Which strain along [001] under uniaxial stress gives Ba2ZrPbO6 (P4/mmm) a density of 6.92 g/cm³? We accept results within 0.01 g/cm³. The calculations use SIESTA 5.4.2 with PW91. Only a fixed set of settings can be used. These are -3, -1.5, 0, +1.5 and +3 %.

The first run, at -3 %, gives 7.11 g/cm³. From physics we know that stretching a crystal usually lowers its density. The current value is too high, so we move to -1.5 %. The result is 7.04 g/cm³. By a straight line through the last two runs, the target lies near +1.1 %. The nearest setting is +1.5 %. It yields 6.92 g/cm³. That is within the tolerance, so the search stops here.